**Finding a crystal with the required band gap among crystals of three elements**

Find which of 10 crystals of three elements has a band gap within 0.1 eV of 0.7 eV. Each candidate is calculated in turn, using BLYP in VASP 6.6.1. The crystal structures had previously been relaxed with r2SCAN.

Each candidate's mean atomic mass is already available and is listed here.

| candidate | mean atomic mass (u) |
|---|---|
| ZrTi3O8 (Pm) | 30.2 |
| In3As2P (I-4m2) | 87.5 |
| KClO3 (P2_1/m) | 24.5 |
| In2AsP (P3m1) | 83.9 |
| NaSbO3 (Cmcm) | 38.5 |
| CdGeAs2 (I-42d) | 83.7 |
| MgZnO2 (R3m) | 30.4 |
| Cu3SbSe4 (I-42m) | 78.5 |
| Hf5GeN8 (R-3m) | 76.9 |
| Al5CoCu (Cm) | 36.8 |

Earlier results for crystals of three elements show that those with a higher mean atomic mass mostly have a smaller band gap. This guides the choice.

The first candidate is NaSbO3. Its band gap comes out at 1.2 eV.

Since the value exceeds the target, we choose a higher mean atomic mass: Hf5GeN8 (76.9 u), which gives 0.7 eV.

This is the crystal we were looking for, so the search ends here.